# Screening of crystals that contain zinc by formation energy

Among 16 crystals that contain zinc, the one with a formation energy of -2.27 eV/atom, within 0.08 eV/atom, was sought. The formation energy was calculated for one candidate at a time with SevenNet-l3i5 in SevenNet.

The candidates are listed below together with their known mean atomic mass.

```
candidate            mean atomic mass (u)
Na2HfZnO4 (C2/m)                       44
Mg3ZnS4 (Cm)                           33
MgZnO2 (Pm)                            30
ZnAlFe2Co4 (P4/nmm)                    55
Zn3CdHgSe5 (Imm2)                      90
MgZn2S3 (P3m1)                         42
Mg2ZnO3 (C2/m)                         27
Li2ZnSi3 (P3m1)                        27
MgZn2Te3 (I-4m2)                       90
ZnHgS2 (P3m1)                          83
Li2ZnCl4 (spinel)                      32
Zn2CuO3 (Imm2)                         40
Na2ZnS2 (P2_1/c)                       35
TiZn2SiO6 (P4/mmm)                     30
ZnCo3C (Pm-3m)                         51
Mg2Zn5SeS6 (R3m)                       46
```

Among crystals that contain zinc, a higher mean atomic mass has been found in earlier results to go mostly with a higher formation energy, and the choice of candidates was guided accordingly.

The first candidate is Zn2CuO3, whose formation energy was calculated as -1.03 eV/atom.

As the value exceeded the target, Mg2ZnO3, whose mean atomic mass is lower at 27 u, was calculated next and gave -2.24 eV/atom.

This crystal is thus the one that was looked for, and no further candidates were calculated.